Using GPAW 26.7.0 with TASK, we calculate the band gap of 9 crystals of space group P4mm that contain oxygen one at a time, until one reaches 3.355 eV within 0.040 eV. All structures had first been relaxed with PBEsol, and the calculations were then done on those structures. The table below lists the mean atomic mass of each candidate, which is already known.

| candidate | mean atomic mass (u) |
|---|---|
| ZrSnO3 | 51.6 |
| PbTiO3 | 60.6 |
| SrTiO3 | 36.7 |
| TiSnO3 | 42.9 |
| TiSnPb2O6 | 67.7 |
| BaTiO3 | 46.6 |
| HfTiPb2O6 | 73.7 |
| ZrHfPb2O6 | 78.0 |
| ZrTiPb2O6 | 64.9 |

To choose among the candidates, we use a trend seen in earlier results for crystals of space group P4mm that contain oxygen: those with a higher mean atomic mass mostly show a larger band gap. The first candidate is ZrSnO3, and its band gap comes out as 2.444 eV. Since the value is too low, the next candidate should have a higher mean atomic mass. We take HfTiPb2O6, with 73.7 u, which gives 3.399 eV. That lies above the target, so we look for a lower mean atomic mass. The choice is TiSnPb2O6, whose mean atomic mass is 67.7 u, and the result is 3.475 eV. For TiSnPb2O6, the value went the wrong way, contrary to the rule of thumb. The mean atomic mass evidently does not decide everything, and the search goes on. Since the value is too high, the next candidate should have a lower mean atomic mass. We take ZrTiPb2O6, with 64.9 u, which gives 3.339 eV. This crystal is the one we were looking for, so the search ends here.